We want to find the biaxial strain in the (110) plane that brings the minimum direct gap of Y3Si6N11 (P4bm) to 4.62 eV, with a tolerance of 0.01 eV, using HSE06@PBE calculations in GPAW 26.7.0. The crystal structures used here had been relaxed beforehand with another method, PBEsol. Runs are available only at -2.25, -1.5, -0.75 and 0 %, and no intermediate settings may be used.

Starting at 0 %, we find 4.51 eV.

With the first setting taken from one end of the range, the value it gives is too low, and so the search can only continue in one direction. Moving on to -1.5 %, we obtain 4.58 eV.

A linear estimate from the last two points puts the target at roughly -2.36 %, so the next run is at -2.25 %, the nearest setting we can use. It yields 4.62 eV.

That is close enough to 4.62 eV to meet the tolerance, and the search is therefore finished.